**A hunt through crystals that contain zirconium for a given density**

Which of 13 crystals that contain zirconium has a density of 5.37 g/cm³, within 0.10 g/cm³? We calculate the density of one candidate at a time with PET-OMat-S+D3(BJ) in UPET. For each candidate, the table lists the mean atomic mass, which is known beforehand.

| candidate | structure | mean atomic mass (u) |
|---|---|---|
| ZrCl2 | R3m | 54.0 |
| ZrHf2Se5S | P3m1 | 97.2 |
| ZrSn3S8 | P2/m | 58.7 |
| Zr2Se3S | Cm | 75.2 |
| ZrHfP2Cl2 | Pm | 67.1 |
| Zr3Ge3N8 | R3 | 43.1 |
| ZrHfSn2Se8 | C2 | 94.9 |
| ZrTe5 | Cmcm | 121.5 |
| Cs4ZrHfIBr11 | Cm | 100.4 |
| Zr3HfSe8 | P-3m1 | 90.3 |
| Zr3SeS5 | R3 | 57.0 |
| Ba4ZrHf3S12 | P-1 | 78.0 |
| ZrHfSe4 | P2_1/m | 97.6 |

Earlier data on crystals that contain zirconium suggest that the mean atomic mass and the density rise together: a higher mean atomic mass mostly comes with a higher density. The choice of candidates follows this. The search starts with Zr3HfSe8. Its density is 6.16 g/cm³. Since the value lies above the target, we choose ZrHfP2Cl2 for its lower mean atomic mass, 67.1 u. Its result is 4.92 g/cm³. A linear estimate from the last two results points to a mean atomic mass near 75.5 u. The closest candidate left is Zr2Se3S, at 75.2 u, which yields 5.25 g/cm³. On a straight line, the target sits at a mean atomic mass around 78.1 u. We pick Ba4ZrHf3S12, whose mean atomic mass of 78.0 u comes closest, and obtain 5.33 g/cm³. With that, the search finds its crystal and ends.